# Finding the biaxial strain in the (0001) plane at which YSc4N5 (R-3m) reaches the wanted mean nearest-neighbour distance

At what biaxial strain in the (0001) plane does the mean nearest-neighbour distance of YSc4N5 (R-3m) come to 2.257 Å, within 0.004 Å? The runs below, done with PBEsol in VASP 6.6.1, answer this. Keep in mind that we can run it at -4.5, -3, -1.5 and 0 %, and at no other setting.

The first setting tried was 0 %, and it gave 2.267 Å. Up to now the value is too high. It is known that stretching a crystal usually moves its atoms apart. Following that, the search moves on to -3 %, where the result is 2.232 Å. The linear estimate from the two latest runs is about -0.9 %. At -1.5 %, the nearest setting available, the result was 2.249 Å. The two neighbouring settings -1.5 % and 0 % give results on either side of 2.257 Å, and neither is within the tolerance. The better of them is -1.5 %, with 2.249 Å. A straight line between the two results meets the target at about -0.8 %, which falls between the available settings.

I have collected all of these runs in the table below, kept in the order in which they were made.

\begin{tabular}{lr}
\hline
strain (\%) & mean nearest-neighbour distance (Å) \\
\hline
0 & 2.267 \\
-3 & 2.232 \\
-1.5 & 2.249 \\
\hline
\end{tabular}